Crystals that contain gold: selection of a candidate by mean nearest-neighbour distance

The question addressed is which of 12 crystals that contain gold reaches a mean nearest-neighbour distance of 2.175 Å, within 0.030 Å. The mean nearest-neighbour distance is obtained candidate by candidate from PBEsol calculations in VASP.

Known values of the mean atomic mass are listed for each candidate in the table below.

```
candidate    structure  mean atomic mass (u)
Au3Pd             Pmmn                   174
Nb2AuBiO6         Pmm2                    69
AuBiSe4           P2/m                   120
ZnAuPt4            P-6                   174
AlCd2AuTe4       I-42m                   120
Zr2InAuO6         Pmm2                    59
ScAuF4            R-3m                    53
GaInAg7Au           Pm                   114
Al2GaAu3Se6         Cm                    99
LuInAu2        Heusler                   171
CuAuSn2           Pnnm                   124
NbAuP2            R-3m                    88
```

For crystals that contain gold, earlier results indicate that the mean nearest-neighbour distance is mostly larger where the mean atomic mass is higher. This trend is used to choose the next candidate.

Starting with NbAuP2, one obtains a mean nearest-neighbour distance of 2.587 Å.

This is too high, so a crystal with a lower mean atomic mass is taken next. The choice is ScAuF4, with a mean atomic mass of 53 u, and it gives 2.155 Å.

Accordingly, this is the crystal sought, and the search is concluded.